This entry records a search for the share of Ga replaced by Co at which GaN (rock salt) has a lattice parameter a of 4.199 Å, to within 0.004 Å. All runs use r2SCAN-L in VASP. Only the settings 0, 6.25, 12.5 and 25 % were available for the calculations.

A first calculation was made at 6.25 %. It gave 4.220 Å. The value exceeds the target, and one run alone does not indicate the direction. A second run at 12.5 % gave 4.207 Å. Since the last step did not go far enough, 25 % was tried next. The result was 4.188 Å. No available setting gives a result within the tolerance. The two settings on either side of the target of 4.199 Å are 12.5 % and 25 %, and the closer of them is 12.5 %, which gave 4.207 Å. Linear interpolation between their results indicates a setting of about 17.8 %.